Which pressure gives WMoO6 (P4mm) a maximum zone-centre phonon frequency without LO shift of 936.27 cm⁻¹, within 2.00 cm⁻¹? We answer this with SevenNet-0 calculations in SevenNet 0.13.0. We treat the settings as a discrete list: 0, 1.5, 3 and 4.5 GPa. A run at any value outside this list is not possible.

We start with 3 GPa and obtain 941.40 cm⁻¹.

That is too high, and one run does not show which way to go, so we try 4.5 GPa. It gives 951.68 cm⁻¹.

That moves us away from the target. We turn round and run at 1.5 GPa, which gives 931.94 cm⁻¹.

Settings 1.5 GPa and 3 GPa are neighbours, and their results bracket 936.27 cm⁻¹. Neither result is close enough. We report 1.5 GPa as the closest, at 931.94 cm⁻¹, and a linear interpolation puts the target near 2.2 GPa.